For Ge4Te2SeS (single layer), the ionisation energy depends on the biaxial strain in its plane. We look for the setting that gives 4.46 eV, within 0.02 eV, using rev-vdW-DF2 in VASP 6.6.1. Not every setting can be computed. The runs are limited to 0, +1, +2 and +3 %.

We start at +1 %. The result is 4.57 eV. We are above the target so far. To learn which way to go, we calculate at +2 % as well, which gives 4.69 eV.

Following the straight line through the last two runs leads to about +0.1 %. So the next run is at 0 %, which yields 4.45 eV. That is close enough to 4.46 eV, and we can stop here.